**A target electron affinity among sheets that contain indium**

Among 8 sheets that contain indium, we search for one with an electron affinity of 4.38 eV within 0.03 eV, calculating each candidate separately with r2SCAN+rVV10 in the unnamed plane-wave code. Values of mean nearest-neighbour distance from earlier calculations are collected for all candidates in the following table.

```
candidate,form,mean nearest-neighbour distance (Å)
InTe,single layer,2.811
ScInTe3,2 layers,2.806
Cr2InFeI4O4,single layer,2.260
Li3Ga2InS6,single layer,2.347
InSe,"turned 180°, Se over Se",2.642
GaIn5Te6,single layer,2.752
In2Se3,2 layers,2.622
In2SeS,2 layers,2.554
```

Among sheets that contain indium, a larger mean nearest-neighbour distance has mostly come with a smaller electron affinity in earlier results. The search used this to decide which candidate to try.

InTe is calculated first, with a result of 3.73 eV.

Since the value is too low, the next candidate is In2SeS, with a smaller mean nearest-neighbour distance of 2.554 Å. Its result is 4.46 eV.

The last two results give a linear estimate of about 2.582 Å for the mean nearest-neighbour distance. Among the candidates left, In2Se3 is closest with 2.622 Å, and its result is 4.45 eV.

The result is above the target, so we choose a crystal with a larger mean nearest-neighbour distance, namely InSe (2.642 Å). It gives 4.37 eV.

This crystal meets the target within the tolerance, which ended the search after four runs.